We are looking for a crystal with a formation energy of −2.0245 eV/atom, give or take 0.0800 eV/atom, among 12 crystals of space group R3. Each candidate is calculated in turn with PBEsol, using Quantum ESPRESSO 7.5. The mean atomic mass is available for all the candidates, as follows.

```
candidate,mean atomic mass (u)
FeCuSn2O6,45.3
LiTi2InO6,31.3
KLiBi2O6,56.0
V2MnGaO6,32.3
LiPb2BiO6,72.6
MgZnGeSnO6,37.7
V3Al3As8,59.5
TiV3O6,29.7
Cr2AlSbSe6,72.7
LiTa2HO6,46.6
VBe2BO6,17.6
Ba3Al3SiGe2H3,55.8
```

The choice is steered by earlier results for crystals of space group R3, in which mean atomic mass and formation energy mostly rise together, a higher mean atomic mass going with a higher formation energy.

A first run on FeCuSn2O6 returns a formation energy of −1.2954 eV/atom. Since that is too high, V2MnGaO6 is run next for its lower mean atomic mass (32.3 u). It gives −2.0520 eV/atom. That matches the target of −2.0245 eV/atom. Search closed after two runs.